## Selection of a crystal with a target elastic constant C13 from crystals that contain ruthenium

Which of 13 crystals that contain ruthenium has an elastic constant C13 of 263 GPa, within 6 GPa? The candidates are calculated one by one with CHGNet 0.3.0 in the chgnet package.

The mean nearest-neighbour distance of each candidate is known from earlier calculations and is listed below.

| candidate | mean nearest-neighbour distance (Å) |
|---|---|
| SrTiRu2O6 (P4/mmm) | 2.0696 |
| LaScRuBiO6 (R3) | 2.1396 |
| CsGaRu2O6 (P4/mmm) | 1.9906 |
| RhRu2 (CdI2 type) | 2.6629 |
| Ti2FeRuO6 (R3) | 1.9574 |
| PtRu2 (CdI2 type) | 2.6548 |
| FeRuBi2O6 (R3) | 2.1119 |
| Li4Co3RuO8 (R-3m) | 2.0076 |
| La2AlRuO6 (P4/mmm) | 2.0722 |
| Ru3Mo (Cu3Au type) | 2.7287 |
| Fe2RuBiO6 (R3) | 2.0581 |
| TiRu2PbO6 (R3) | 2.0562 |
| Sc2FeRuO6 (R3) | 2.0431 |

In earlier results for crystals that contain ruthenium, the mean nearest-neighbour distance and the elastic constant C13 mostly rise together: a larger mean nearest-neighbour distance goes with a higher elastic constant C13. This is used to select candidates. The search begins with LaScRuBiO6, which gives 97 GPa. The result lies below the target. Moving to a larger mean nearest-neighbour distance, the next candidate is Ru3Mo, at 2.7287 Å, and it gives 259 GPa. This crystal is therefore the one sought, and the search ends.